To locate the share of S replaced by Se at which Na3SbS4 (I-43m) attains a density of 3.44 g/cm³ within 0.06 g/cm³, we performed PBE calculations in the unnamed code at several settings. Within the present set of calculations, the setting can take only the values 0, 25, 50, 75 and 100 %, and values in between are not accessible.

The search opens with a run at 50 %, which gives 3.31 g/cm³. Since the value is too low and a single point cannot indicate which way to proceed, a second run at 100 % follows. It gives 3.88 g/cm³. The target is enclosed by the values at 50 % and 100 %. A run at the intermediate setting 75 % gives 3.60 g/cm³. No setting reaches the target of 3.44 g/cm³ within the tolerance. The results for the neighbouring settings 50 % and 75 % lie on either side of it, and 50 %, with 3.31 g/cm³, is the closer one. A straight line through both results crosses the target at approximately 61 %.